Our task is to find, among 12 crystals that contain titanium, a crystal whose maximum zone-centre phonon frequency without LO shift is 435.95 cm⁻¹, within 10.00 cm⁻¹. We use SevenNet-l3i5 in SevenNet and calculate one candidate after another.

The table below lists the volume per atom for each candidate, taken from earlier calculations.

```
candidate,volume per atom (Å³)
KLaTiO4 (I4mm),13.856
ZrHf2TiN4 (P4mm),11.419
Ti3Bi (P6_3/mmc),18.805
HfTi3S8 (Cm),20.749
TiTaSiC3 (Imm2),10.218
HfTiInCuO6 (R3),12.177
TiNbSi4 (F222),14.497
Zr3Hf3Ti2O16 (C2),11.300
Ti6NO (P-31c),13.909
TiNb2N3 (C2/m),10.558
HfTi4Nb5Si6 (Amm2),15.912
HfTiO2 (P-6),11.249
```

For crystals that contain titanium, a larger volume per atom mostly goes with a lower maximum zone-centre phonon frequency without LO shift, as earlier results show. That helps us decide which candidate to try. For Ti6NO, the first one we try, the maximum zone-centre phonon frequency without LO shift is 487.69 cm⁻¹. Since the result is too high, the next candidate should have a larger volume per atom. We take TiNbSi4 (14.497 Å³) and get 432.78 cm⁻¹. This crystal matches the target of 435.95 cm⁻¹, so we are done after two runs.